# Screening crystals that contain titanium for a chosen maximum atomic spin moment

Here 8 crystals that contain titanium are screened for a maximum atomic spin moment of 1.066 μB, with a tolerance of 0.080 μB, by calculating one candidate after the other with optB88-vdW in SIESTA 5.4.2. These calculations start from structures that had already been relaxed with PBE. The table below lists the density of states near the Fermi level for each candidate, taken from earlier calculations.

| candidate | structure | DOS within 0.2 eV of the Fermi level (states/eV per atom) |
|---|---|---|
| Ti3FeSi4 | R3 | 0.7 |
| Ti4Cr2CN | P-3m1 | 0.6 |
| Sr2TiRuO6 | I4/m | 0.3 |
| KTi2FeO6 | P4/mmm | 0.2 |
| TiVO4 | Cmmm | 0.5 |
| TiCo2Ag | P-6m2 | 0.9 |
| TiVO4 | I-4m2 | 0.5 |
| La2TiFeO6 | P4/mmm | 0.3 |

In earlier results for crystals that contain titanium, those with a higher density of states near the Fermi level have mostly had a smaller maximum atomic spin moment, and this guides the choice here.

TiCo2Ag was calculated first and gives a maximum atomic spin moment of 0.537 μB. Being too low, this calls for a candidate with a density of states near the Fermi level that is lower. Ti4Cr2CN, at 0.6 states/eV per atom, gives 2.259 μB. That is too high, so the next candidate should have a density of states near the Fermi level that is higher: Ti3FeSi4, with 0.7 states/eV per atom. It gives 0.813 μB. Going by the results so far and the rule that guided the search, the crystal we want should have a density of states near the Fermi level somewhere between 0.6 states/eV per atom and 0.7 states/eV per atom, but none of the candidates still untried falls in that range. The closest result came from Ti3FeSi4, at 0.813 μB, so this is where the search ends after three runs.